Finding a crystal among crystals that contain niobium that has the wanted elastic constant C12

We looked for a crystal with an elastic constant C12 of 121.9 GPa, give or take 4.0 GPa, among 13 crystals that contain niobium. Candidates were calculated one by one with PBEsol in VASP. The table below lists the formation energy of each candidate, as found in earlier calculations.

| candidate | structure | formation energy (eV/atom) |
|---|---|---|
| Nb3Rh | Pm-3n | −0.285 |
| NbZn3 | Cu3Au type | −0.174 |
| HfNb2N3 | I4/mmm | −1.488 |
| TaNbSi4 | P4/mmm | −0.533 |
| NbCu3S4 | I-42m | −0.544 |
| BaCaNb2O6 | Fm-3m | −2.931 |
| NbNiSi | half-Heusler | −0.429 |
| Cs2TaNbO6 | Fm-3m | −2.463 |
| NbCo3 | Cu3Au type | −0.214 |
| LiNbO3 | cubic perovskite | −2.515 |
| HfNbC | R3m | −0.610 |
| Ba2HfNbO6 | P4/mmm | −3.206 |
| NbCrC2 | P4/mmm | −0.157 |

Among crystals that contain niobium, a higher formation energy has mostly gone with a higher elastic constant C12 in earlier results, and the search uses that as a guide. First up is NbNiSi. Its elastic constant C12 comes out at 143.6 GPa. The result is above the target, so the next candidate should have a lower formation energy. HfNbC, with −0.610 eV/atom, comes out at 118.9 GPa. This is the crystal the search was after, found after two runs.